# Effective electron mass as a selection criterion for crystals of four elements

Among 13 crystals of four elements, which one has an effective electron mass of 0.699 mₑ, to within 0.060 mₑ? Candidates are calculated one after the other with r2SCAN in the unnamed code.

For all candidates, the minimum direct gap has already been calculated. The values are collected below.

| candidate | structure | minimum direct gap (eV) |
|---|---|---|
| MgPb2TeSe2 | Immm | 1.66 |
| BaSrTi2O6 | Fm-3m | 2.21 |
| CaInAsO | P6_3mc | 1.30 |
| HfPbBi2O6 | Pmm2 | 1.50 |
| Na2TaAsO6 | R-3 | 3.42 |
| HfMnIrGe | F-43m | 0.49 |
| ScVPb2O6 | Amm2 | 2.57 |
| Be2InCuS4 | I-42m | 2.06 |
| MgZn2Cd3O6 | P31m | 0.77 |
| Ba3Zr2HfO9 | P4/mmm | 3.99 |
| Ga2CuAuS4 | I-4 | 0.81 |
| AlGa2In3As6 | P3m1 | 0.35 |
| Ba2HfTiO6 | Pmm2 | 3.13 |

The selection of candidates is guided by earlier results for crystals of four elements, in which a larger minimum direct gap mostly goes with a larger effective electron mass.

Starting with AlGa2In3As6, the result obtained is 0.037 mₑ. Since the result falls short of the target, the next candidate should have a larger minimum direct gap. MgPb2TeSe2, at 1.66 eV, is selected and yields 0.253 mₑ. This is too low, so a crystal with a larger minimum direct gap is chosen next: ScVPb2O6, with a minimum direct gap of 2.57 eV. It gives 1.532 mₑ. Fitting a straight line to the last two points gives a minimum direct gap of roughly 1.98 eV for the target. Among the candidates left, Be2InCuS4, with 2.06 eV, is closest. Its result is 0.297 mₑ. A straight line through the last two results places the target at a minimum direct gap of about 2.23 eV. Of the remaining candidates, BaSrTi2O6 comes closest, at 2.21 eV, and gives 0.619 mₑ. After five runs, the workflow stops with no result in the required range. The selection rule, applied to the values computed so far, indicates a minimum direct gap between 2.21 eV and 2.57 eV for the wanted crystal. None of the candidates not yet computed lies in this range. The value closest to it is 0.619 mₑ, obtained for BaSrTi2O6.